Which biaxial strain in its plane gives HfSeO (single layer) a minimum direct gap of 2.853 eV, within 0.008 eV? To find out, we calculate the minimum direct gap with HSE06@PBE in GPAW 26.7.0 at several settings. We did not relax the structures with the same method: that step had already been done with PBEsol. We can carry out runs at 0, +0.5, +1 and +2 % and at no other settings.

Our first calculation is made at 0 %. It gives 2.697 eV. An extreme setting was used first, and it produced a value below what we want. The search can only go one way from there. The next run, with +1 %, gives 2.778 eV. A linear estimate from the last two runs puts the target near +1.93 %. The nearest setting we can use is +2 %, and it gives 2.856 eV. The run at +2 %, with 2.856 eV, meets the target, and we stop after three runs.

The table below lists all runs described above, in the order in which they were carried out.

| strain (%) | minimum direct gap (eV) |
|---|---|
| 0 | 2.697 |
| 1 | 2.778 |
| 2 | 2.856 |